This search looks for the pressure that gives ZrO2 (fluorite) a volume per atom of 10.86 Å³. The tolerance is 0.01 Å³. Each run uses rigid-ion Morse in LAMMPS. Only 0, 2, 4 and 6 GPa can be used. Other settings are not available for runs.

The first run is at 6 GPa. It gives 10.80 Å³.

The value so far is too low. It is known that pressure lowers the volume per atom. The next setting is therefore 2 GPa. It gives 10.94 Å³.

The last two runs suggest, on a straight line, a setting of about 4.3 GPa. The nearest available one is 4 GPa. At 4 GPa, the value is 10.87 Å³.

The target is met. The search ends here, after three runs.